Target: a density of 6.02 g/cm³ for Sb2TeS2 (I4/mmm), with a tolerance of 0.03 g/cm³. The setting to vary is the pressure, and the calculations use PBE+D3(BJ) in VASP. The settings available for the runs are 0, 1.5, 3, 4.5 and 6 GPa, and no others.

The search opens with a run at 3 GPa, which gives 6.16 g/cm³. Our value is too high, and pressure raises the density. The search therefore moves to 0 GPa, where we get 5.88 g/cm³. A straight line through the last two runs reaches the target at about 1.5 GPa. The nearest available setting is 1.5 GPa, which gives 6.02 g/cm³. This meets the target of 6.02 g/cm³ within the tolerance. The search is complete.